Screening crystals of three elements by minimum direct gap

Which of 9 crystals of three elements has a minimum direct gap of 1.82 eV, to within 0.10 eV? The minimum direct gap is calculated for one candidate at a time, with HSE03 in VASP. Structural relaxation was done beforehand, with r2SCAN.

The table below lists the mean atomic mass of each candidate, which is already known.

```
candidate,structure,mean atomic mass (u)
Sc5InN6,C2/m,35.30
GaAl3N4,Cm,25.84
AlSiP3,Pnma,29.60
NaGaSe2,R-3m,62.66
BaCd2As2,P-3m1,102.40
Al2InSb3,Imm2,89.01
CdPbTe2,R3m,143.70
ScAl3N4,Cm,22.74
Ca3WO6,R-3,40.01
```

In earlier results for crystals of three elements, crystals with a higher mean atomic mass have usually had a smaller minimum direct gap. The search makes use of this trend. We start with Sc5InN6. Its minimum direct gap is calculated to be 1.38 eV. The result is below the target, so we move to a crystal with a lower mean atomic mass. We choose ScAl3N4 (22.74 u), which gives 4.85 eV. From a straight line through the two most recent results, we need a mean atomic mass of about 33.71 u. AlSiP3, with 29.60 u, is the closest of the remaining candidates and gives 1.73 eV. This is the crystal we were looking for, so the search stops here.